Calculations at the r2SCAN level in the unnamed plane-wave code are used here to find, one by one, which of 9 crystals that contain zinc has a transverse speed of sound of 3.488 km/s, within 0.070 km/s. Each candidate comes with a known mean atomic mass, listed here.

```
candidate,structure,mean atomic mass (u)
MgZnHgTe3,P3m1,112
NaZnGe,P4/nmm,54
Sr2ZnAsP,Cmc2_1,69
Zn2SiSnO6,R3,37
Zn3Te2Se,P3m1,88
ZnHg4S5,I-4m2,103
ZnCu2PbSe2S2,Fmm2,78
Zn2SiSnP4,I-4,50
TiZnCu2Se2S2,Fmm2,58
```

For crystals that contain zinc, earlier results indicate that transverse speed of sound mostly falls where mean atomic mass is higher. The search uses this to pick candidates.

For the first candidate, Zn3Te2Se, the transverse speed of sound comes out at 2.184 km/s. Too low. Next is NaZnGe, whose mean atomic mass of 54 u is lower, with a result of 2.158 km/s. That is further from the target than before, so the mean atomic mass of NaZnGe did not predict it well. The search continues. Since the result is too low, Zn2SiSnO6 is chosen next for its lower mean atomic mass of 37 u, and it gives 4.179 km/s. Joining the last two results by a straight line gives a mean atomic mass of about 43 u. Zn2SiSnP4, with 50 u, is nearest among those left and yields 3.528 km/s. That matches 3.488 km/s closely enough, so the search stops after four runs.